The density of Ni2SiGe (Pmn2_1) should reach 6.99 g/cm³, within 0.01 g/cm³. The biaxial strain in the (010) plane needed for this is found from PET-OMat-S calculations in UPET 0.3.1. Calculations are available only at the following settings: -2, -1, 0, +1 and +2 %.

Starting at 0 %, the value comes out as 7.04 g/cm³.

It is known that stretching a crystal usually lowers its density. As the value is too high, the search moves to +2 % and obtains 6.92 g/cm³.

A straight line through the last two runs reaches the target at about +0.8 %. The nearest available setting, +1 %, gives 6.97 g/cm³.

The search ends without a setting that meets the target. The settings 0 % and +1 % are adjacent, and their results enclose 6.99 g/cm³, yet both lie outside the tolerance. Of the two, +1 % comes closest with 6.97 g/cm³. Interpolating linearly gives about +0.7 %.